## Tuning the density of Al10WMo (P312) through the biaxial strain in the (0001) plane

We searched for the biaxial strain in the (0001) plane that gave Al10WMo (P312) a density of 5.095 g/cm³, within 0.020 g/cm³. The calculations used PBE in Quantum ESPRESSO. The answer had to come from runs at -2, -1, 0, +1 and +2 %. Those were the only settings allowed.

A first run at 0 % came out at 4.922 g/cm³.
So far the result was too low. It is known that stretching a crystal usually lowers its density. That pointed to -2 % as the next setting. The run gave 5.082 g/cm³.
That fell within the tolerance. No further run was needed.